For FeWO4 (P2/c), we vary the strain along [001] under uniaxial stress until the transverse strain matches 0.61 % to within 0.07 %, calculated with PBEsol in VASP. Calculations are available only at -2, -1, +1 and +2 %.

We start at +2 % and obtain -0.67 %. The value obtained so far is too low. It is known that a crystal that is stretched in one direction usually shrinks across it, so the search moves to -1 % and obtains 0.30 %.

A straight line through the last two runs reaches the target at about -2.0 %. The nearest available setting, -2 %, gives 0.63 %. No further adjustment is required, as this result meets the tolerance.

All runs described above are listed below in the order performed.

```
strain (%)  transverse strain (%)
2                           -0.67
-1                           0.30
-2                           0.63
```